# Search over thickness of a film with (110) faces for a chosen ionisation energy of BN (zinc blende)

This search looks for the thickness of a film with (110) faces that brings the ionisation energy of BN (zinc blende) to 6.72 eV, to within 0.02 eV, using PW91 calculations in PySCF 2.15.1. Before these calculations, all structures had been relaxed with PBEsol. The set of permitted settings is limited to 3.8, 5.1, 6.4 and 7.7 Å.

The initial run is made at 3.8 Å and gives 6.37 eV. Only settings on one side of the first run remain, since that run sat at the end of the range and fell below the target. Running 6.4 Å gives 6.65 eV.

The direction was right, the step too small. Continuing to 7.7 Å gives 6.72 eV. The target is met at 7.7 Å, with 6.72 eV. This took three runs.